Share of As replaced by Sb as a control parameter for the volume per atom of Ga5InAs3P3 (Pm)

The target is a volume per atom of 23.3 Å³ for Ga5InAs3P3 (Pm), within 0.1 Å³. The corresponding share of As replaced by Sb is located by a sequence of PW91 calculations in GPAW 26.7.0. The available runs are restricted to 0, 33.3, 66.7 and 100 %, and no intermediate settings can be computed.

At 100 %, the first calculation yields 26.1 Å³. The search began at an extreme of the available settings. The value obtained there was too high, which leaves only settings on one side. Of these, 33.3 % is taken next and gives 24.2 Å³. A linear estimate from the last two runs gives about 2 %. Since 0 % is the nearest available setting, it is used next, yielding 23.3 Å³. The result is within the tolerance, so the search is complete after three runs.